For SiC (R3m), we seek the biaxial strain in the (0001) plane that yields a volume per atom of 10.60 Å³ to within 0.03 Å³, by means of MACE-MPA-0+D3(BJ) calculations in MACE 0.3.16. The search is restricted to the discrete settings -1.6, -0.8, 0, +0.8 and +1.6 %.

The search begins at 0 %, where the value is 10.36 Å³.

The present value is too low. Because stretching a crystal usually gives it more volume, the appropriate next setting is +0.8 %, and this yields 10.51 Å³.

A straight line through the last two runs reaches the target at approximately +1.28 %. The nearest available setting, +1.6 %, gives 10.66 Å³.

No admissible setting is found: +0.8 % and +1.6 % are neighbouring settings whose results bracket 10.60 Å³, but neither lies within the tolerance. The nearest result, 10.66 Å³, is obtained with +1.6 %, and a straight line between the two results reaches the target at about +1.28 %.

All calculations are summarised in the following table, in chronological order.

| strain (%) | volume per atom (Å³) |
|---|---|
| 0 | 10.36 |
| 0.8 | 10.51 |
| 1.6 | 10.66 |